## Searching crystals of space group P6_3mc for a given Young's modulus

Which of 11 crystals of space group P6_3mc has a Young's modulus of 128.62 GPa, within 8.00 GPa? The Young's modulus is calculated with PBE in GPAW 26.7.0, one candidate at a time. From earlier calculations we know the volume per atom of each candidate. These values are collected below.

| candidate | volume per atom (Å³) |
|---|---|
| WSiC2 | 11.81 |
| MoSiC2 | 11.74 |
| ZrSiC2 | 13.49 |
| Ga2InAs3 | 25.80 |
| SiSnC2 | 13.35 |
| ZnS | 20.16 |
| NaSnSb | 32.52 |
| VGaC2 | 12.52 |
| Ga2InSb3 | 31.98 |
| Zn3Te2Se | 27.40 |
| Ge3C | 17.84 |

Earlier results for crystals of space group P6_3mc show that those with a larger volume per atom mostly have a lower Young's modulus. This guides the choice.

1. We begin with NaSnSb. Its Young's modulus comes out as 29.65 GPa.
2. This is too low, so the next candidate should have a smaller volume per atom: Ga2InAs3, with 25.80 Å³. It gives 80.34 GPa.
3. A straight line through the last two results puts the target at a volume per atom of about 19.40 Å³. Among the remaining candidates, ZnS comes nearest, with 20.16 Å³, and gives 85.69 GPa.
4. The result is below the target. We therefore turn to a crystal with a smaller volume per atom, namely Ge3C (17.84 Å³), and obtain 118.16 GPa.
5. Too low. A smaller volume per atom should help, so the next candidate is ZrSiC2, with a volume per atom of 13.49 Å³. It gives 128.70 GPa.

Its value matches the target of 128.62 GPa within the tolerance, and the search stops after five runs.